## Screening of crystals of space group P-6m2 that contain oxygen by elastic constant C44

Which of 10 crystals of space group P-6m2 that contain oxygen has an elastic constant C44 of 52.99 GPa, within 3.00 GPa? The elastic constant C44 is calculated with MACE-MPA-0+D3(BJ) in MACE, one candidate at a time.

The mean nearest-neighbour distance of each candidate, known from earlier calculations, is listed below.

```
candidate,mean nearest-neighbour distance (Å)
Hf2SO,2.3721
MgSc2SiO6,1.8758
ScAlAg2O4,2.0478
Lu2AlGaO6,1.9590
Lu2ScAlO6,1.9970
Sc2GaInO6,2.0438
Lu2ScGaO6,2.0348
Sc2ZnSnO6,2.0237
LuSc2AlO6,2.0080
Lu2YGaO6,2.0842
```

Since earlier results for crystals of space group P-6m2 that contain oxygen mostly pair a larger mean nearest-neighbour distance with a lower elastic constant C44, the candidates are chosen accordingly.

1. The search begins with LuSc2AlO6. Its elastic constant C44 is 91.34 GPa.
2. The value is too high, so we turn to Lu2YGaO6, whose mean nearest-neighbour distance is larger at 2.0842 Å. Its result is 72.88 GPa.
3. Above the target, the search moves to a larger mean nearest-neighbour distance and takes Hf2SO (2.3721 Å). This gives 6.85 GPa.

For the target of 52.99 GPa, the computed values and the search rule place the required mean nearest-neighbour distance between 2.0842 Å and 2.3721 Å. No remaining candidate has mean nearest-neighbour distance in this range, so the search was stopped after three runs. The nearest value obtained was 72.88 GPa, for Lu2YGaO6.